For TiSi3O8 (P3m1) we search for the share of Si replaced by Sn that gives a volume per atom of 19.2 Å³ within 0.5 Å³. Each run is a PBE+U calculation in SIESTA. Calculations can be done at 0, 33.3, 66.7 and 100 %, and at no other setting.

We start at 66.7 % and get 25.7 Å³.

Above target. To learn which way the value moves, we run at 100 % as well and obtain 29.3 Å³.

The linear estimate from the two latest results is about 7 %. At 0 %, the nearest available setting, the result is 19.4 Å³.

The result lies within the tolerance, and we stop the search at this point.